One of 8 crystals of space group F-43m that contain silver is to be found whose linear thermal expansion coefficient at 300 K is 23.90 ×10⁻⁶/K, to within 0.20 ×10⁻⁶/K. PET-OMAD-S calculations in UPET 0.3.1 treat one candidate at a time. From earlier calculations, the candidates have the following formation energies:

```
candidate  formation energy (eV/atom)
Li2AgSn                        -0.400
TiAlAgIr                       -0.517
Li2AgGe                        -0.343
MgAgPdSn                       -0.421
Li2InAg                        -0.308
Na2AgSn                        -0.142
Li2AlAg                        -0.243
Li2AgPb                        -0.282
```

The choice uses a trend from earlier results for crystals of space group F-43m that contain silver: where the formation energy is higher, the linear thermal expansion coefficient at 300 K is mostly larger.

1. The first candidate is Li2AgGe. Its linear thermal expansion coefficient at 300 K comes out as 23.67 ×10⁻⁶/K.
2. Too low, so next a crystal with a higher formation energy: Li2InAg, at -0.308 eV/atom. It gives 23.78 ×10⁻⁶/K.

This crystal meets the target 23.90 ×10⁻⁶/K, and the search ends.